The density of Mg (hcp) as a function of biaxial strain in the (0001) plane

For Mg (hcp), we need the biaxial strain in the (0001) plane at which its density comes to 1.83 g/cm³ within 0.01 g/cm³. We find it with PBEsol runs in SIESTA. The available settings are -3, -1.5, 0, +1.5 and +3 %, and runs are limited to these.

Starting at +3 %, the calculation yields 1.72 g/cm³. It is known that stretching a crystal usually lowers its density. As the current value is too low, the search moves to 0 % and obtains 1.80 g/cm³.

From a straight line through the two latest results, the target should lie near -1.1 %. The closest setting, -1.5 %, gives 1.83 g/cm³. Since this falls within the tolerance, no further run is needed.